Finding the biaxial strain in the (001) plane at which Ni2Pt2Si3Ge (Pm) reaches a set mean nearest-neighbour distance

For Ni2Pt2Si3Ge (Pm), the biaxial strain in the (001) plane is sought that brings the mean nearest-neighbour distance to 2.3306 Å, within 0.0004 Å, using PBEsol calculations in the unnamed plane-wave code. Only the settings -1.6, -0.8, 0, +0.8 and +1.6 % can be computed.

A first calculation at +0.8 % returns 2.3287 Å. So far the result is too low. Because stretching a crystal usually moves its atoms apart, the search moves to +1.6 %. The result there is 2.3306 Å. This is within the tolerance, so the search ends.